## Adjusting share of S replaced by O to reach a target volume per atom in KYS2 (R-3m)

The aim is to find the share of S replaced by O at which the volume per atom of KYS2 (R-3m) reaches 24.2 Å³, within 0.4 Å³, using PBEsol calculations in CP2K. Runs are possible only at the following settings: 0, 25, 50, 75 and 100 %.

At 0 %, the first result is 25.3 Å³. Starting from an end setting gave a result that is too high. The search therefore proceeds in the one direction left open, to 25 %, where the result is 23.5 Å³. At this point the search stops with no setting inside the tolerance. For the neighbours 0 % and 25 % the results enclose 24.2 Å³, and the nearer one is 25 %, with 23.5 Å³. Drawing a straight line between the two results gives about 15 % for the target.